Using PBE+D3 in CP2K, we calculated the bulk modulus for one candidate at a time in order to find which of 11 crystals that contain antimony reaches 52.7 GPa within 1.0 GPa. The mean nearest-neighbour distance of each candidate, as obtained in earlier calculations, appears in the table below.

| candidate | structure | mean nearest-neighbour distance (Å) |
|---|---|---|
| In2SbP | P-4m2 | 2.67 |
| Al3Sb2As | I-4m2 | 2.59 |
| InAlSb2 | R3m | 2.72 |
| Sb2Te2S | R3m | 2.93 |
| GaBSbAs | R3m | 2.24 |
| Al4SbAs3 | P-43m | 2.51 |
| In4SbAs3 | P-43m | 2.70 |
| SiSb2 | Pa-3 | 2.79 |
| B4SbAs3 | P-43m | 2.12 |
| Al4SbAs3 | Amm2 | 2.50 |
| Ga4SbAs3 | P-43m | 2.52 |

For crystals that contain antimony, previous calculations indicate that those with a larger mean nearest-neighbour distance mostly have a lower bulk modulus, and the next candidate was chosen on this basis.

1. For the first candidate, B4SbAs3, the calculation gave 119.0 GPa.
2. With the result above the target, the search moved to Sb2Te2S, whose mean nearest-neighbour distance is larger at 2.93 Å, and obtained 38.5 GPa.
3. A straight line through the last two results places the target at a mean nearest-neighbour distance of about 2.79 Å. Of the remaining candidates, SiSb2 (2.79 Å) comes closest, and it gave 57.1 GPa.

The search was therefore concluded without a match. The results, taken together with the guiding rule, place the mean nearest-neighbour distance of the sought crystal between 2.79 Å and 2.93 Å, whereas no remaining candidate lies in that interval. Of the crystals examined, SiSb2 came nearest, with 57.1 GPa.